Which of 8 crystals that contain aluminium has a shear modulus of 52 GPa, to within 2 GPa? To answer this, the shear modulus is calculated candidate by candidate with PBEsol, using the unnamed code.

The following table lists the formation energy of each candidate, as known from earlier calculations.

| candidate | structure | formation energy (eV/atom) |
|---|---|---|
| Sc2AlInO6 | R3 | −2.935 |
| Ta2Al3 | P4/m | −0.236 |
| Ba2TaAlO6 | Fm-3m | −3.122 |
| AlGa4Co5 | P4/mmm | −0.392 |
| Ti2NbAl5 | P4/mmm | −0.391 |
| Al5Ni | C2/m | −0.150 |
| Al3Cd | P-6m2 | 0.062 |
| AlGa3In2N6 | P31m | −0.502 |

Since earlier results for crystals that contain aluminium show a lower shear modulus mostly accompanying a higher formation energy, this relation serves as a guide in the search. As the first candidate we take Al3Cd. Its shear modulus comes out at 24 GPa. Because the last result is too low, we move to AlGa3In2N6, whose formation energy of −0.502 eV/atom is lower. The calculation yields 85 GPa. By a straight line through the last two results, the target lies near a formation energy of −0.197 eV/atom. Ta2Al3 comes closest among the rest (−0.236 eV/atom) and gives 83 GPa. To bring the value down toward the target, a crystal with a higher formation energy is chosen next: Al5Ni, at −0.150 eV/atom, which gives 45 GPa. In total, four runs were carried out, and the search ends without locating the wanted crystal. From the trend in the results and the guiding rule, its formation energy ought to lie between −0.236 eV/atom and −0.150 eV/atom, but the remaining candidates all fall outside this window. The nearest value found belongs to Al5Ni and amounts to 45 GPa.